Finding the biaxial strain in the (001) plane that gives Cu5AgSb2 (Amm2) the wanted mean nearest-neighbour distance

The question was at which biaxial strain in the (001) plane the mean nearest-neighbour distance of Cu5AgSb2 (Amm2) reached 2.6176 Å, within 0.0030 Å. I answered it with calculations using PET-OMat-S in UPET 0.3.1. I was limited to runs at -2, -1, 0, +1 and +2 %, so no intermediate settings were tried.

My first run was at +2 %. It gave 2.6608 Å.

Since stretching a crystal usually moves its atoms apart and the current value was too high, the next run went to 0 %. That run gave 2.6182 Å.

That was within the tolerance of the target, so the search stopped there.